### Tuning the density of K4ZnAs2 (R-3m) by pressure

At which pressure does the density of K4ZnAs2 (R-3m) reach 2.45 g/cm³, within 0.01 g/cm³? Calculations with SevenNet-0 in SevenNet answer this. Runs are possible only at 0, 0.5, 1 and 1.5 GPa.

The search begins with a run at 0 GPa, which gives 2.30 g/cm³. So far the result is too low. Since pressure raises the density, the next run uses 1 GPa. The result is 2.52 g/cm³.

By a linear estimate, the target lies at about 0.68 GPa. The next run is at 0.5 GPa, the nearest available setting. It yields 2.45 g/cm³. The target of 2.45 g/cm³ is reached at 0.5 GPa, where the value is 2.45 g/cm³.